**Locating a given electronic permittivity among crystals that contain aluminium**

The question addressed was which of 14 crystals that contain aluminium would have an electronic permittivity of 4.706 with a tolerance of 0.200. Calculations with r2SCAN+D4 in the unnamed plane-wave code were performed on one candidate at a time.

Values of the minimum direct gap for each candidate were available from earlier calculations and are listed in the following table.

\begin{tabular}{lr}
\hline
candidate & minimum direct gap (eV) \\
\hline
AlAgS2 (P6\_3/mmc) & 2.24 \\
LiAlSe2 (I-42d) & 3.51 \\
Al4GaAsP4 (R3m) & 2.31 \\
AlCuS2 (P6\_3/mmc) & 1.95 \\
LiAlS2 (P6\_3/mmc) & 2.84 \\
LaAlO3 (R-3c) & 4.45 \\
AlAuS2 (P6\_3/mmc) & 2.20 \\
AlGa3As2P2 (Cm) & 1.73 \\
Al3BP4 (P-43m) & 1.53 \\
AlAgSiS4 (I-4) & 3.49 \\
Al4AsP3 (Amm2) & 1.78 \\
Al3BN4 (P-43m) & 3.98 \\
AlN (wurtzite) & 4.95 \\
AlSe (Pnnm) & 1.94 \\
\hline
\end{tabular}

Earlier work on crystals that contain aluminium had shown a general tendency for a larger minimum direct gap to accompany a lower electronic permittivity, and the search followed this tendency. Starting with AlCuS2, the calculation gave 6.317. As the value exceeded the target, the next candidate was LiAlS2, whose minimum direct gap was larger at 2.84 eV. The result was 4.551. This crystal matched the target of 4.706, and the search ended after two runs.